For GaInAs2 (P-4m2), we search for the share of As replaced by N that brings the density to 6.147 g/cm³, accepting any result within 0.060 g/cm³. All runs use PBEsol in VASP. Runs are available at 0, 25, 50, 75 and 100 % and at no other settings.

The search opens with a run at 100 %, which gives 6.627 g/cm³. With the first run at a limit of the range and its value too high, the remaining choices all lie on one side. The run at 75 % yields 6.404 g/cm³. Fitting a straight line through the last two runs, we expect the target near 46 %. The closest setting available is 50 %, and there the result is 6.175 g/cm³. That is within the tolerance, and the search stops here, after three runs in total.